Reaching a chosen mean nearest-neighbour distance in Ge2BiSbS5 (single layer) by adjusting the biaxial strain in its plane

Using the unnamed code at the r2SCAN level, we search for the biaxial strain in its plane that brings the mean nearest-neighbour distance of Ge2BiSbS5 (single layer) to 2.7114 Å within 0.0020 Å. Within this study, simulations are restricted to 0, +0.75, +1.5 and +2.25 %.

A first calculation at 0 % returns 2.7004 Å. Because stretching a crystal usually moves its atoms apart, a result that is too low points to +1.5 % as the next setting. This run gives 2.7166 Å.

The linear estimate from the last two runs is about +1.02 %. At +0.75 %, nearest to it, the result is 2.7085 Å. For the target of 2.7114 Å, the two neighbouring settings +0.75 % and +1.5 % give results on either side, both outside the tolerance. Closest among them is +0.75 %, with 2.7085 Å. Drawing a straight line between the two results gives about +1.02 %.